The question was at which share of I replaced by Cl the band gap of PbI2 (single layer) reaches 2.84 eV, within 0.02 eV. It was answered by calculations with PBEsol in the unnamed plane-wave code. Only 0, 16.7, 50, 83.3 and 100 % are available as settings for these runs.

A value of 2.66 eV was obtained from the first run, at 50 %.

Too low a value was obtained, and one run does not show which way to go. A second run at 16.7 % gave 2.52 eV.

By a linear estimate through the last two runs, about 93 % would be needed. At 100 %, the nearest setting available, 2.94 eV was obtained.

The last two runs, joined by a straight line, reach the target at about 80 %. The run at 83.3 %, the nearest available setting, gave 2.83 eV.

This agrees with the target of 2.84 eV within the tolerance. In total, four runs were made.